## Determination of the share of Ag replaced by Cu at which AgBr (rock salt) reaches a specified volume per atom

The aim is to determine the share of Ag replaced by Cu for which AgBr (rock salt) attains a volume per atom of 20.760 Å³, within a tolerance of 0.300 Å³. The calculations are carried out in GPAW with r2SCAN. Calculations are available only at the following settings: 0, 25, 50, 75 and 100 %.

At 100 %, the initial calculation yields 19.312 Å³. At the extreme setting used first, the value was too low. This leaves only the settings on one side to be tried. The run at 50 % gives 22.088 Å³. A linear estimate based on the last two results places the target near 74 %. The closest setting that can be used is 75 %, and it yields 20.789 Å³. The deviation from the target is within the tolerance, and the search stops here.